Using SevenNet-0 in SevenNet, we determine at which biaxial strain in the (001) plane the density of AlGaAu (half-Heusler) comes to 8.30 g/cm³, within 0.01 g/cm³. The runs were limited to 0, +1.5, +3 and +4.5 %, and any answer has to be chosen from among these settings.

We begin at 0 %, where the calculation gives 8.49 g/cm³. Because stretching a crystal usually lowers its density, a result that is too high tells us which side to search on. The next run uses +3 % and gives 8.38 g/cm³. From the last two runs, a linear estimate places the target at roughly +5.2 %. The next run is at +4.5 %, the closest available setting, and yields 8.30 g/cm³. That result is close enough to the target of 8.30 g/cm³, and no further runs are needed.